## Finding the pressure that gives LiBr (rock salt) the wanted Young's modulus

For LiBr (rock salt), I want to know at which pressure the Young's modulus equals 95 GPa to within 4 GPa. I run VASP 6.6.1 with PBEsol at a series of settings to find out. For this question I am limited to the settings 0, 5, 10 and 15 GPa, and I cannot place runs between them.

My first calculation was at 0 GPa. The result is 47 GPa. First run: extreme setting, value too low. Remaining settings lie on one side. Run at 5 GPa gives 73 GPa. On a linear estimate through the last two runs, the target lies at about 9.2 GPa. I used 10 GPa, the nearest available, and obtained 97 GPa. That is close enough to the target of 95 GPa, and the search ends here.